The question is this. At which share of La replaced by Mg does the density of LaIn3 (Cu3Au type) reach 6.645 g/cm³, within 0.060 g/cm³? We answer it with calculations using r2SCAN in the unnamed code. The available settings are limited to 0, 33.3, 66.7 and 100 %. Other settings cannot be computed.

The search begins at 33.3 %, and this run gives 7.009 g/cm³. The result is too high, but one point alone does not show the direction. A second run at 100 % gives 6.298 g/cm³. Drawing a straight line through the last two results, we expect the target near 67 %. We run at 66.7 %, the closest setting available, and obtain 6.651 g/cm³. The result lies within the tolerance, so no further runs are needed.